For LaScO3 (Pnma), I need the strain along [100] under uniaxial stress that brings the minimum direct gap to 4.41 eV, within 0.01 eV. The runs use r2SCAN in the unnamed code. My choice is limited to 0, +1.5, +3 and +4.5 %.

I begin with 0 % and get 4.50 eV.
Since the first run sat at an extreme setting and gave too high a value, only one direction is left to search. The next run used +1.5 %. It gave 4.47 eV.
Drawing a straight line through the last two results, I expect the target at about +4.5 %. At +4.5 %, the nearest setting, the result is 4.35 eV.
The last two points, joined by a straight line, put the target near +3.0 %. Closest available: +3 %. It gives 4.41 eV.
This result is within the tolerance, so no further runs are needed.